Strain along [0001] under uniaxial stress needed for a given uniaxial stress in Nb3Co7Mo3 (R3m)

The question here is at which strain along [0001] under uniaxial stress the uniaxial stress of Nb3Co7Mo3 (R3m) reaches 7.602 GPa, within 0.900 GPa. It is answered with LDA calculations in the unnamed code. Calculations for this entry are available only at -2, -1, +1 and +2 %.

The opening run is made at +1 % and comes out at 4.231 GPa. So far the result is too low. It is known that more stretching needs more tensile stress, so +2 % is the natural next step, and it gives 8.163 GPa.

The value is close enough to the target of 7.602 GPa, which ends the search after two runs. Between the runs, the value should pass through exactly 7.602 GPa at about +1.86 %.